## Search for the strain along [001] under uniaxial stress that gives Cs2SrV4O12 (P4/mmm) a target effective electron mass

The search concerns Cs2SrV4O12 (P4/mmm): which strain along [001] under uniaxial stress gives an effective electron mass of 2.439 mₑ, within 0.005 mₑ? It is carried out with r2SCAN in VASP 6.6.1. Only the settings -3, -1.5, 0, +1.5 and +3 % can be used for runs.

The first run is made at 0 %. Result: 2.388 mₑ.

This is too low. With one run, the direction is not yet known, so a second run is made at −1.5 %, giving 2.363 mₑ.

A straight line through the two latest results meets the target at about +3.1 %. The setting +3 % is taken as nearest and gives 2.442 mₑ.

This is close enough to the target. The search was completed in three runs.